### Finding a target band gap among crystals of three elements

The task: among 14 crystals of three elements, find a crystal with a band gap of 0.8 eV, within 0.2 eV. GPAW 26.7.0 with PBE+D3(BJ) calculates one candidate after another. We use crystal structures that PBE relaxed beforehand. For every candidate, we already know the mean atomic mass, listed here:

```
candidate  structure  mean atomic mass (u)
Al3GaO6          R32                 24.67
LiBeP         P4/nmm                 15.64
GaIn2As3        P3m1                 87.35
CaZnCd          Ima2                 72.62
Al2SbAs       Pmc2_1                 62.66
HgCdSe2         P3m1                117.74
CaClF       P6_3/mmc                 31.51
GaBP2           P3m1                 35.62
AlGaO3           R-3                 28.94
GaInAs2           Cm                 83.60
MgSiO3           R32                 20.08
LiSbO3           R-3                 35.34
Sr3BiN         Pm-3m                 97.17
BAsO4            I-4                 24.95
```

To choose among the candidates, the search uses what earlier results show for crystals of three elements, namely that a higher mean atomic mass mostly comes with a smaller band gap. We begin with Al3GaO6 and obtain 4.5 eV. Since the value is too high, we choose GaInAs2, with a higher mean atomic mass of 83.60 u. The calculation gives 0.0 eV. From a straight line through the last two results, the target corresponds to a mean atomic mass of about 73.12 u. Of the crystals left, CaZnCd (72.62 u) fits best and returns 0.0 eV. This is too low, so the next candidate has a lower mean atomic mass: Al2SbAs, with 62.66 u. It gives 0.9 eV. With this result, the search has found the crystal it needs.